## The strain along [111] under uniaxial stress at which CoSi2 (fluorite) reaches a desired volume per atom

We look for the strain along [111] under uniaxial stress that brings the volume per atom of CoSi2 (fluorite) to 12.166 Å³, within 0.008 Å³, using LDA calculations in CP2K. We can compute the crystal only at -3, -2, -1 and 0 %.

At 0 %, the calculation returns 12.222 Å³. The value so far is too high. Since stretching a crystal usually gives it more volume, the next run moves to -2 %, which gives 12.112 Å³. Fitting a straight line to the last two runs, we expect the target at about -1.0 %. The run at -1 %, the nearest setting, returns 12.167 Å³. That meets the target of 12.166 Å³ within the tolerance, so no further runs are needed.